A screen of crystals that contain phosphorus for a chosen band gap

The task was to find a crystal with a band gap of 0.853 eV, within 0.030 eV, among 9 crystals that contain phosphorus. Calculations used PW91 in GPAW, one crystal after another. The geometries came from an earlier relaxation with PBE. The table below lists the known mean atomic mass of each candidate.

```
candidate            mean atomic mass (u)
Al2Ga4Sb3P3 (P-4m2)                    66
Cd2PCl (R-3m)                          73
ScPO4 (I4_1/amd)                       23
In4Sb3P (Amm2)                        107
BaCu2PI (I4mm)                         84
AlGa5P2N4 (Cm)                         41
In6SbAs4P (Cm)                         95
K2Sn2SbP (P3m1)                        78
Al4Sb2AsP (Fmm2)                       57
```

The choice followed earlier results for crystals that contain phosphorus. In these, the band gap was mostly smaller where the mean atomic mass was higher.

The first candidate was Al2Ga4Sb3P3. Its band gap came out as 0.273 eV. This was too low. We picked Al4Sb2AsP, with a lower mean atomic mass of 57 u. The result was 0.867 eV. This was the one. It met the target of 0.853 eV, and the search ended after two runs.